Find the share of P replaced by As that brings the transverse speed of sound of Au2P3 (C2/m) to 1.852 km/s within 0.020 km/s. Calculations use PET-OMat-S in UPET. Only 16.7, 66.7, 83.3 and 100 % may be used as settings for the runs.

The first run, at 66.7 %, gives 1.579 km/s. The value is below the target. With a single run the direction is unknown, so we try 16.7 %, which gives 1.845 km/s. This falls within the tolerance, which ends the search.